## Screening crystals that contain strontium for their Young's modulus

This section describes a search among 12 crystals that contain strontium for a Young's modulus of 70 GPa, allowing 4 GPa. Candidates are calculated one at a time with PET-MAD-S 1.6 in UPET. For each candidate, the volume per atom is already known from earlier calculations, and we list it below.

```
candidate           volume per atom (Å³)
BaSrCl4 (P4/mmm)                    30.6
SrPd2GeAs (I4mm)                    19.9
SrSi2 (Pnma)                        25.8
SrSeO3 (P2_1/m)                     15.3
SrW2O6 (C2/m)                       14.0
Ba2SrSO6 (Fm-3m)                    13.6
Sr2PH (P4/mmm)                      25.0
NaSr2CBr (P4mm)                     29.6
CsSrCl3 (Cmcm)                      34.5
Sr2Ag2SbAs (P-6m2)                  26.8
Sr2ZnP2 (I4/mmm)                    29.5
Sr2AuP (Heusler)                    26.4
```

Among crystals that contain strontium, a larger volume per atom mostly goes with a lower Young's modulus, as earlier results show. This tells us which candidates to try first.

For SrPd2GeAs, the first candidate, the calculation yields 87 GPa. This is too high, so the next candidate should have a larger volume per atom. We take Sr2PH, with a volume per atom of 25.0 Å³, and obtain 68 GPa. With this value inside the tolerance, the search is complete after two runs, and this crystal is the one sought.